Search over biaxial strain in the (010) plane for a chosen volume per atom of Sr2SnS4 (Ama2)

Runs with MACE-MPA-0 in MACE 0.3.16 are used to find the biaxial strain in the (010) plane at which Sr2SnS4 (Ama2) reaches a volume per atom of 26.8 Å³. A deviation of up to 0.1 Å³ is accepted. Calculations are available only at -2.4, -1.2, 0, +1.2 and +2.4 %.

The starting point is 0 %. There the value is 27.6 Å³. A result that is too high calls for a change of setting. The change is chosen because stretching a crystal usually gives it more volume. -1.2 % is taken next. It yields 27.2 Å³. The straight line through the last two points gives -2.4 %. The nearest possible setting is -2.4 %. There the value is 26.8 Å³. The result at -2.4 %, 26.8 Å³, meets the target. No further run is needed.

For reference, the following table gives every run in the order in which it was made.

```
strain (%)	volume per atom (Å³)
0	27.6
-1.2	27.2
-2.4	26.8
```